Candidates for a target elastic constant C33 among crystals that contain scandium

The task is to find which of 10 crystals that contain scandium has an elastic constant C33 of 365.8 GPa, within 10.0 GPa. Single-candidate runs with PET-OMat-S in UPET 0.3.1 are used.

Table: volume per atom of the candidates, from earlier calculations.

```
candidate   structure  volume per atom (Å³)
Y2Sc2InN5        R-3m                13.085
ScAl2In3N6       P31m                13.856
Sc2AlIn3N6       P31m                14.544
Sc3InN4          R-3m                11.899
ScTl3C3      P6_3/mmc                17.432
ScV2N2Cl        P-6m2                12.594
NaScInHg       P4/nmm                23.278
YSc2InN4        I-4m2                12.765
Y2Sc2InN5         R3m                13.080
ScAl4Ga3N8       R-3m                 9.333
```

The selection uses a trend seen in earlier results for crystals that contain scandium: a larger volume per atom mostly comes with a lower elastic constant C33.

1. NaScInHg is taken first. Result: 56.2 GPa.
2. Since the result falls short of the target, the search turns to Sc2AlIn3N6, whose volume per atom is smaller, at 14.544 Å³. Its result is 204.9 GPa.
3. The value is below the target. The next candidate, ScAl4Ga3N8, has a smaller volume per atom (9.333 Å³) and gives 512.0 GPa.
4. The straight line through the two latest results reaches the target near a volume per atom of 11.814 Å³. The nearest candidate left is Sc3InN4, at 11.899 Å³, which gives 360.4 GPa.

With a deviation from 365.8 GPa inside the tolerance, this crystal is the one sought.